**Value of strain along [0001] under uniaxial stress giving a required uniaxial stress for ZnO (wurtzite)**

For ZnO (wurtzite), the strain along [0001] under uniaxial stress is varied until the uniaxial stress is -1.9 GPa within 0.3 GPa. All runs use PBEsol in VASP 6.6.1. The settings open to calculation are -2, -1, +1 and +2 %, and no others.

A first run at -2 % yields -2.7 GPa.

The current value is too low. It is known that more stretching needs more tensile stress. The next setting is therefore +1 %, giving 1.4 GPa.

A straight line through the last two runs reaches the target at about -1.4 %. The nearest available setting, -1 %, gives -1.4 GPa.

The search ends without a match. The results for -2 % and -1 %, which are neighbours, bracket -1.9 GPa, yet both fall outside the tolerance. The closest is -1 % at -1.4 GPa, and linear interpolation puts the target near -1.4 %.

The table below gives every run in order of execution.

```json
[
  {"strain (%)": -2, "uniaxial stress (GPa)": -2.7},
  {"strain (%)": 1, "uniaxial stress (GPa)": 1.4},
  {"strain (%)": -1, "uniaxial stress (GPa)": -1.4}
]
```